Calculations with PET-MAD-S 1.6 in UPET 0.3.1, one candidate at a time, look for a Debye temperature of 353.8 K within 20.0 K among 11 crystals that contain indium.

The mean nearest-neighbour distance of the candidates, from earlier calculations:

```
candidate        structure  mean nearest-neighbour distance (Å)
Al5InSbAs3P2            Cm                                 2.45
InPtSn        half-Heusler                                 2.78
InI              CsCl type                                 3.66
Sc3AlInN5             P2/m                                 2.18
Al2Ga3InAsN5            P3                                 1.99
In2BN3              Cmc2_1                                 1.78
TiInN2              P4/mmm                                 2.22
In6AsP5               P3m1                                 2.56
AlGaInSb2P          C222_1                                 2.57
Ga3InN4              P-43m                                 1.99
Al2GaIn2P5              Cm                                 2.40
```

For crystals that contain indium, earlier results link a larger mean nearest-neighbour distance mostly to a lower Debye temperature. The choice of candidates follows this.

The first candidate, In2BN3, gives 557.0 K. The value is above the target, so the next candidate has a larger mean nearest-neighbour distance. This is Al2GaIn2P5 (2.40 Å), which gives 381.4 K. The last two results, joined linearly, point to a mean nearest-neighbour distance of about 2.50 Å. Of those left, Al5InSbAs3P2 is closest (2.45 Å). Result 356.6 K. This crystal is the one looked for, and the search ends here.